## Finding the biaxial strain in the (001) plane that gives HfTi2GeO8 (P2) a chosen minimum direct gap

Using PBEsol in VASP, we look for the biaxial strain in the (001) plane at which HfTi2GeO8 (P2) has a minimum direct gap of 2.71 eV, give or take 0.02 eV. Calculations are available only at the following settings: -1.2, 0, +1.2 and +2.4 %.

We start at 0 % and obtain 2.81 eV. Since the result is too high and a single point says nothing about the direction, we add a run at −1.2 %, which gives 2.92 eV.

Fitting a straight line to the last two runs places the target at about +1.1 %. We take +1.2 %, the nearest available setting, which yields 2.70 eV. With that, the target is reached within the tolerance and the workflow stops.